For MnW (Cmmm), the shear strain between [100] and [001] was varied to bring the mean nearest-neighbour distance to 2.5409 Å, within 0.0030 Å. Each run was a vdW-DF-cx calculation in VASP. The only settings at which runs could be carried out were 0, +1.12, +2.25 and +3.38 %.

The search began at 0 %, with a result of 2.5495 Å. With the first result too high at the outermost setting, only one direction was left to search. I then ran +2.25 %, and it gave 2.5219 Å.

A linear estimate from the last two runs put the target at about +0.7 %. The closest setting available was +1.12 %, and the run there gave 2.5358 Å. The search ended without a suitable setting. The target of 2.5409 Å lay between the results for 0 % and +1.12 %, which are neighbouring settings, but neither result was within the tolerance. The closer one was +1.12 %, with 2.5358 Å, and a straight line between the two results reached the target at about +0.7 %.